**Picking one of the crystals of two elements by its energy of the first bright exciton**

The search covers 13 crystals of two elements, looking for an energy of the first bright exciton of 6.9 eV within 0.2 eV. I calculated the energy of the first bright exciton for one candidate at a time, with G0W0+BSE in VASP. The crystal structures themselves had been relaxed beforehand with a different method, r2SCAN. Before starting, we already had the mean atomic mass for all candidates, given in the following table.

| candidate | structure | mean atomic mass (u) |
|---|---|---|
| CaF2 | fluorite | 26 |
| TiO2 | Fd-3m | 27 |
| HfO2 | Pca2_1 | 70 |
| Al2O3 | Cmc2_1 | 20 |
| MgF2 | rutile | 21 |
| MgO | R-3m | 20 |
| SiSe2 | I-42d | 62 |
| GeO2 | P3_121 | 35 |
| LiN3 | C2/m | 12 |
| MgO | rock salt | 20 |
| Al2O3 | C2/m | 20 |
| ZnO2 | Pa-3 | 32 |
| SiS2 | I-42d | 31 |

For crystals of two elements, earlier results suggest a trend: the mean atomic mass and the energy of the first bright exciton tend to move in opposite directions, so those with a higher mean atomic mass mostly have a lower energy of the first bright exciton. This guides which one to pick.

1. I started with TiO2, which gives 4.7 eV.
2. Too low, so the next choice is a crystal whose mean atomic mass is lower. That is LiN3, at 12 u, and it comes out at 6.8 eV.

This is close enough to the target of 6.9 eV, so the search ends here, after two runs.